Selecting from crystals of space group C2/m that contain oxygen by effective electron mass

Among 9 crystals of space group C2/m that contain oxygen, a crystal with an effective electron mass of 1.12 mₑ, within 0.04 mₑ, is sought. Candidates are calculated one after another with rev-vdW-DF2, using CP2K 2026.2. The underlying structures are those obtained from an earlier relaxation with PBE. For each candidate, the minimum direct gap has already been calculated. The values are as follows.

```
candidate     minimum direct gap (eV)
Ge3SnO8                         0.914
Y2Si2O7                         4.713
HfGe3O8                         1.637
Sc2Si2O7                        4.451
TiGe3O8                         1.908
SiGe3O8                         1.853
Sc2GaInCd2O8                    1.825
Lu2Si2O7                        4.624
In2Si2O7                        2.585
```

Earlier results for crystals of space group C2/m that contain oxygen show that those with a larger minimum direct gap mostly have a larger effective electron mass. This guides the choice of candidates. The first calculation concerns SiGe3O8. Its effective electron mass comes out at 0.26 mₑ. The result lies below the target. Moving to a larger minimum direct gap, the next candidate is Sc2Si2O7 (4.451 eV), which gives 2.04 mₑ. Because the result lies above the target, the choice falls on a crystal with a smaller minimum direct gap, namely TiGe3O8 (1.908 eV). The calculated value is 1.13 mₑ. With this result inside the tolerance, the search identifies this crystal as the one sought.